## Required pressure for a given mean nearest-neighbour distance of NaBr (rock salt)

I want to know at what pressure the mean nearest-neighbour distance of NaBr (rock salt) comes to 2.792 Å, within 0.009 Å, and I determine this from PBEsol calculations run in Quantum ESPRESSO 7.5. My runs are limited to 0, 2, 4 and 6 GPa.

At 0 GPa the result is 2.967 Å. The value so far is too high. Since pressure usually brings the atoms closer together, I moved to 2 GPa, which gave 2.891 Å. A linear estimate from the last two points puts the target near 4.6 GPa. I ran the closest setting, 4 GPa, and got 2.836 Å. A straight line through the last two runs reaches the target at about 5.6 GPa. The nearest available setting is 6 GPa, which gives 2.793 Å. That meets the target within tolerance. I ended the search after four runs.

Below is a summary of each run mentioned so far, kept in the order they were made.

| pressure (GPa) | mean nearest-neighbour distance (Å) |
|---|---|
| 0 | 2.967 |
| 2 | 2.891 |
| 4 | 2.836 |
| 6 | 2.793 |